**Search among crystals that contain potassium for a target band gap**

We search 13 crystals that contain potassium for a band gap of 2.0 eV within 0.2 eV. The band gap of each candidate is calculated separately with optB88-vdW in CP2K 2026.2. The structures were not relaxed with the method used here but with r2SCAN.

The candidates and their known mean atomic masses are listed below.

| candidate | structure | mean atomic mass (u) |
|---|---|---|
| KF | rock salt | 29.0 |
| KNi2Sb2P2 | Immm | 66.0 |
| K6Au2Si3Ge5 | Pm | 67.2 |
| K3AuSi3Ge | Pmn2_1 | 58.9 |
| KI | Cmcm | 83.0 |
| KCu4S3 | P4/mmm | 48.7 |
| K3AuSi4 | Pmmn | 53.3 |
| KHgS | C2/m | 90.6 |
| K3Sb2Cl9 | P321 | 48.6 |
| CsK3F4 | Pm-3m | 40.8 |
| K2TaNbO6 | Cm | 44.8 |
| Rb2KInF6 | Fm-3m | 43.9 |
| K2SnPbF6 | P4/mmm | 51.8 |

We rely on a trend found in earlier results for crystals that contain potassium. A higher mean atomic mass there mostly comes with a smaller band gap. This trend informs which candidate to try.

1. The search starts with Rb2KInF6, which gives 5.5 eV.
2. The value lies above the target. The next choice is K6Au2Si3Ge5, with a higher mean atomic mass of 67.2 u. It gives 0.6 eV.
3. Drawing a straight line through the last two results gives a mean atomic mass near 60.5 u. K3AuSi3Ge, with a mean atomic mass of 58.9 u, is the nearest candidate left and yields 0.8 eV.
4. The value lies below the target. The next choice is KCu4S3, with a lower mean atomic mass of 48.7 u. It gives 0.0 eV.
5. Against expectation, the result for KCu4S3 is further from the target. The mean atomic mass gives only a rough guide. Since the value is too low, K2TaNbO6 is taken next for its lower mean atomic mass of 44.8 u. The result is 2.2 eV.

This value is within the tolerance. The search ends with this crystal, after five runs.